Strain along [010] under uniaxial stress as a control parameter for the uniaxial stress of NiRuWMo (Pmm2)

For NiRuWMo (Pmm2), the strain along [010] under uniaxial stress is sought at which the uniaxial stress comes to −3.031 GPa, with a tolerance of 0.600 GPa. The runs are AM05 calculations performed in SIESTA. The set of settings at which runs are possible is limited to -1.6, -0.8, +0.8 and +1.6 %.

At +1.6 %, the first calculation yields 6.175 GPa. The current value is too high. It is known that more stretching needs more tensile stress. The search therefore moves to −0.8 %, which yields −3.324 GPa. This value meets the target of −3.031 GPa within the tolerance, and no further run is needed.